Crystals that contain oxygen screened for a target density

Calculations with MACE-MPA-0 in MACE are used to search 14 crystals that contain oxygen. The target is a density of 5.756 g/cm³, with a tolerance of 0.100 g/cm³. One candidate is calculated at a time. Each candidate is listed with its mean atomic mass, which is known beforehand.

```
candidate,mean atomic mass (u)
Ba3GeO4 (Pm-3m),68.6
CuBiO2 (Pnma),76.1
HgPt3O6 (Cmmm),88.2
SrZr2PbO6 (Amm2),57.3
Ge3Se2O4 (C2),48.9
Ca2SnPbO6 (C2/m),50.2
HfIrRu2O8 (Pmmm),58.4
VCrO3 (R32),30.2
InAgO (P4/mmm),79.6
Zn5CdO6 (P31m),44.6
Ba3GeO (Pm-3m),100.1
ZnCuPb2O4 (P4/mmm),75.9
MgZn4Cd3O8 (Cm),46.9
HfMn2SnO6 (R3),50.3
```

Among crystals that contain oxygen, a higher mean atomic mass mostly goes with a higher density. We use this to guide the search.

First, ZnCuPb2O4 is calculated. Its density is 7.739 g/cm³.

Too high. We move to a lower mean atomic mass and select SrZr2PbO6, with 57.3 u. There the value is 6.319 g/cm³.

Drawing a straight line through the last two points, we expect the target at a mean atomic mass of roughly 49.9 u. We take Ca2SnPbO6 (50.2 u), the nearest remaining. The result is 6.051 g/cm³.

A straight line through the last two results puts the target at a mean atomic mass of about 42.4 u. Of the remaining candidates, Zn5CdO6 comes nearest, at 44.6 u. It gives 5.667 g/cm³.

The result matches the target of 5.756 g/cm³. This crystal is the one sought.